Steering the volume per atom of MgAuSb (half-Heusler) with the biaxial strain in the (001) plane

The goal is to find the biaxial strain in the (001) plane at which the volume per atom of MgAuSb (half-Heusler) comes to 22.33 Å³, give or take 0.03 Å³. The tool for this is HSEsol, run in VASP 6.6.1. Runs were possible at a fixed set of values, namely -2, -1, 0, +1 and +2 %.

The first run, at 0 %, gives 22.00 Å³.

A known effect guides the next step: stretching a crystal usually gives it more volume. The value so far is too low. So the search moves to +2 %. That run gives 22.32 Å³. That counts as a match for 22.33 Å³. The search stops after two runs.